For GaN (wurtzite) we are looking for the strain along [0001] under uniaxial stress that gives a phonon-limited electron mobility at 300 K along the stress of 1296.70 cm²/(V s), with a tolerance of 30.00 cm²/(V s). The calculations use PBEsol in Quantum ESPRESSO 7.5. The mobility also draws on other calculations: HSE06 bands from VASP, and GGA electron–phonon couplings from Quantum ESPRESSO. Keep in mind that runs are possible only at -3.6, -2.4, -1.2 and 0 %, and at no other setting.

At 0 %, our first calculation comes out at 1488.94 cm²/(V s).
Since the first run sat at one end of the range and its value was already too high, there is only one direction left to go. So we move to -1.2 %, which gives 1288.02 cm²/(V s).
That is within the tolerance, and the search stops after two runs.